This search determined the thickness of a film with (11-20) faces at which the band gap of MgCdSe2 (R3m) equalled 1.87 eV within 0.04 eV, using PBE+D3(BJ) in GPAW. Structural relaxation had been carried out earlier with a different method, r2SCAN. At no setting other than 4.3, 6.5, 8.6 and 10.8 Å was a run possible.

A first calculation at 8.6 Å yielded 2.01 eV.

With the result too high and no direction yet known, the next run was placed at 4.3 Å. It gave 2.67 eV.

The last step had gone the wrong way, so the next run was made on the other side, at 10.8 Å. It gave 1.87 eV.

This was within the tolerance, and the search ended.